Which of the films with (001) faces has the wanted ionisation energy?

Consider 15 films with (001) faces. Using LAK in VASP, we calculate the ionisation energy candidate by candidate until one reaches 4.4 eV within 0.2 eV. The calculations were done on structures relaxed beforehand with a separate method, r2SCAN. For each candidate, the band gap has been calculated before, and we gather these values in the table below.

```
candidate,crystal structure,film,band gap (eV)
KSbS2(001),C2/c,8.8 Å,1.7
SnO2(001),Fd-3m,9.0 Å,1.7
BaO2(001),I4/mmm,13.5 Å,2.9
Sc2AlN3(001),C2/m,17.7 Å,1.2
SrSnTe2(001),–,"13 Å, Sn at the surface",0.9
HfO2(001),P4_2/mnm,4.8 Å,2.9
MgGeO3(001),Pnma,9.9 Å,2.7
TiO2(001),Pnma,18.0 Å,3.2
MgHf2O5(001),Cmcm,10.4 Å,3.9
CaMoO4(001),I4_1/a,11.3 Å,3.8
SnSe(001),rock salt,9.0 Å,0.5
YAsO4(001),I4_1/a,11.1 Å,4.7
Na3SbS4(001),I-43m,17.8 Å,2.8
PbS(001),rock salt,14.8 Å,1.4
Li4HN(001),I4_1/a,9.8 Å,1.0
```

Earlier results give a useful hint here. For films with (001) faces, a larger band gap mostly goes together with a higher ionisation energy, so we can use the band gap of each candidate to guide the choice. First we calculate Sc2AlN3(001) and obtain an ionisation energy of 3.8 eV. That falls short, so we pick a candidate with a larger band gap, namely KSbS2(001) (1.7 eV), which yields 4.8 eV. The straight line through the two latest results meets the target at a band gap of about 1.5 eV. Among the remaining crystals PbS(001), with 1.4 eV, is closest, and its result is 4.5 eV. This time we obtain 4.5 eV for PbS(001), which meets the target after three runs.